Goal: an ionisation energy of 5.0 eV, within 0.1 eV, among 14 films that contain sulfur. Candidates are run singly with PBEsol in GPAW. For each candidate, the band gap is available from earlier calculations. The values are as follows.

```json
[
  {"candidate": "Hg5Te2S3(110)", "crystal structure": "–", "film": "10 Å, Te at the surface", "band gap (eV)": 0.18},
  {"candidate": "Cd5Se2S3(110)", "crystal structure": "–", "film": "10 Å, Se at the surface", "band gap (eV)": 1.34},
  {"candidate": "BaS(110)", "crystal structure": "rock salt", "film": "6.8 Å", "band gap (eV)": 1.13},
  {"candidate": "PbSnS2(10-10)", "crystal structure": "R-3m", "film": "7.1 Å", "band gap (eV)": 0.71},
  {"candidate": "Zn4SeS3(11-20)", "crystal structure": "P3m1", "film": "9.6 Å", "band gap (eV)": 2.32},
  {"candidate": "MgZn2SeS2(11-20)", "crystal structure": "P3m1", "film": "7.8 Å", "band gap (eV)": 2.48},
  {"candidate": "MgZn4S5(100)", "crystal structure": "I-4", "film": "12.8 Å", "band gap (eV)": 1.63},
  {"candidate": "AgAuS(100)", "crystal structure": "Cmcm", "film": "6.7 Å", "band gap (eV)": 0.79},
  {"candidate": "Ge4Te2SeS(010)", "crystal structure": "Cm", "film": "4.0 Å", "band gap (eV)": 0.55},
  {"candidate": "GaInSeS(100)", "crystal structure": "Pmn2_1", "film": "5.8 Å", "band gap (eV)": 0.61},
  {"candidate": "YS2(010)", "crystal structure": "C2/m", "film": "8.5 Å", "band gap (eV)": 1.75},
  {"candidate": "Mg3ZnS4(11-20)", "crystal structure": "P-6m2", "film": "10.6 Å", "band gap (eV)": 2.09},
  {"candidate": "Ge2SeS(010)", "crystal structure": "Cm", "film": "9.6 Å", "band gap (eV)": 0.55},
  {"candidate": "Al2CS(11-20)", "crystal structure": "R3m", "film": "5.2 Å", "band gap (eV)": 0.00}
]
```

The choice is guided by earlier results for films that contain sulfur: where the band gap is larger, the ionisation energy is mostly higher as well.

MgZn4S5(100) is calculated first and gives 6.1 eV. The result is above target. Next is Ge4Te2SeS(010), with a smaller band gap of 0.55 eV, giving 4.6 eV. Estimating linearly, the target corresponds to a band gap of about 0.84 eV. AgAuS(100), at 0.79 eV, is run next and gives 5.2 eV. A straight-line estimate gives a band gap of about 0.71 eV. Of the remaining candidates, PbSnS2(10-10) at 0.71 eV is nearest. Result: 5.0 eV. That meets the target within the tolerance. This crystal is the one sought, and the search ends here.